### Which biaxial strain in the (0001) plane gives CaAlSiH (P3m1) the wanted Poisson's ratio

The goal is the biaxial strain in the (0001) plane that brings the Poisson's ratio of CaAlSiH (P3m1) to 0.2066, with a tolerance of 0.0010. The runs use PBEsol in Quantum ESPRESSO 7.5. For this question, the workflow performs runs at -3, -2, -1 and 0 % and at no intermediate setting.

The first run, at −2 %, gives 0.2246. To find the direction after a result above the target, we run at −1 % and obtain 0.2156. A straight line through the last two runs reaches the target at about 0.0 %. The nearest available setting is 0 %, which gives 0.2069. This lies within the tolerance of the target, so the search ends here.